At what strain along [111] under uniaxial stress does the Fermi velocity of Mn2CdHg (Heusler) come to 4.069 ×10⁵ m/s, within a tolerance of 0.005 ×10⁵ m/s? Calculations with PBE in VASP are used to find out. For this question the available runs cover -2.4, -1.2, 0, +1.2 and +2.4 % only.

A first calculation at -2.4 % returns 4.026 ×10⁵ m/s. The opening run sat at the end of the available range and fell short of the target. Only one direction is left to try, so -1.2 % follows, with a result of 4.070 ×10⁵ m/s. With this the result falls inside the tolerance, so no further runs are needed.